## Finding the biaxial strain in the (001) plane at which KZnF3 (cubic perovskite) reaches the wanted minimum direct gap

To see where the minimum direct gap of KZnF3 (cubic perovskite) comes to 5.596 eV within 0.008 eV, I varied the biaxial strain in the (001) plane and calculated each case with PBEsol in FLEUR. Runs are possible only at -0.5, 0, +0.5 and +1 %.

The first calculation was at +0.5 %. It came out at 5.487 eV.

This was too low. To see which way the value moves, I ran -0.5 % as well and got 5.591 eV.

This meets the target of 5.596 eV within the tolerance, and I ended the search after two runs.